Which of 12 crystals that contain carbon has a density of 10.482 g/cm³, within 0.400 g/cm³? The density is calculated for one candidate at a time with MACE-MPA-0 in MACE 0.3.16.

Each candidate's mean atomic mass, known beforehand, is given in the table below.

\begin{tabular}{lr}
\hline
candidate & mean atomic mass (u) \\
\hline
Si5Ge2C3 (Cm) & 32.17 \\
Ta3NbC4 (C2/c) & 85.47 \\
HfTaNb2C4 (Cmmm) & 74.16 \\
TaW2Mo2C5 (P3m1) & 80.06 \\
Ti2W3SiC6 (P-62m) & 62.28 \\
TaSi5C6 (P3m1) & 32.79 \\
ZrSnC2 (P-4m2) & 58.49 \\
Al4C2SO (Pm) & 22.50 \\
TaMoCN (P3m1) & 75.73 \\
W6C5 (C2/m) & 105.74 \\
AlCu2BC2 (P-6m2) & 31.48 \\
AlCdNi6C2 (P4/mmm) & 51.56 \\
\hline
\end{tabular}

For crystals that contain carbon, earlier calculations indicate that the density is mostly higher where the mean atomic mass is higher. The selection of candidates follows this trend.

1. The first candidate is AlCdNi6C2, with a density of 7.738 g/cm³.
2. The result falls short of the target. The next candidate is therefore Ti2W3SiC6, whose mean atomic mass is higher at 62.28 u, and it yields 8.815 g/cm³.
3. Linear estimation from the last two results points to a mean atomic mass near 78.87 u. TaW2Mo2C5, whose mean atomic mass is 80.06 u, is the closest left, and it gives 12.635 g/cm³.
4. A straight line through the last two results puts the target at a mean atomic mass of about 70.04 u. Of the candidates left, HfTaNb2C4 comes nearest (74.16 u), and it gives 10.628 g/cm³.

As the value meets the target of 10.482 g/cm³ within the tolerance, the search ends with this crystal.